The aim is to find the biaxial strain in the (001) plane at which the mean nearest-neighbour distance of Cu2ZnSnSe4 (I-4) equals 2.4106 Å, within a tolerance of 0.0006 Å. The calculations use PBEsol in Quantum ESPRESSO. The set of settings at which calculations were possible is limited to -2.25, -1.5, -0.75 and 0 %.

At 0 %, the initial run yields 2.4179 Å. Given that the present result is too high, and given that stretching a crystal usually moves its atoms apart, the appropriate next setting is -0.75 %. It gives 2.4140 Å. On a linear estimate from the last two points, the target should be reached at roughly -1.40 %. At -1.5 %, the nearest setting available, the calculation gives 2.4104 Å. This value meets the target of 2.4106 Å within the tolerance, so no further runs are required.

The complete sequence of runs is given in the table that follows, beginning with the earliest.

| strain (%) | mean nearest-neighbour distance (Å) |
|---|---|
| 0 | 2.4179 |
| -0.75 | 2.4140 |
| -1.5 | 2.4104 |